At what share of Pb replaced by Sn does the longitudinal speed of sound of PbS (rock salt) reach 3.898 km/s, to within 0.040 km/s? We answer this with calculations using LDA in VASP 6.6.1. Runs are available only at 0, 25, 50, 75 and 100 %, and no intermediate settings may be used.

At 100 %, the starting point, the result is 4.570 km/s.

With the first setting taken from one end of the range, the value it gives is too high, and so the search can only continue in one direction. Moving on to 75 %, we obtain 4.308 km/s.

Drawing a straight line through the last two results, we expect the target near 36 %. We therefore run at 25 %, the closest setting available, and obtain 3.888 km/s.

This falls within the tolerance, and with it the search ends after three runs in all.